# Share of Zn replaced by Cd as a handle on the formation energy of MgZn4O5 (Cm)

I looked for the share of Zn replaced by Cd that brings the formation energy of MgZn4O5 (Cm) to −1.3078 eV/atom, within 0.0200 eV/atom, using SevenNet-l3i5 in SevenNet. The calculations can only be done at 0, 25, 50, 75 and 100 %. Any answer has to come from that set.

At 0 %, the first calculation comes out at −1.6717 eV/atom. Since the first run used an extreme setting and its value was too low, the search can only move one way from there. The next run, with 25 %, gave −1.5730 eV/atom.

Going by a straight line through the previous two points, the target should be near 92 %. At 100 %, the nearest setting on offer, the result is −1.3111 eV/atom. That meets the target: 100 % gives −1.3111 eV/atom, against −1.3078 eV/atom, after three runs.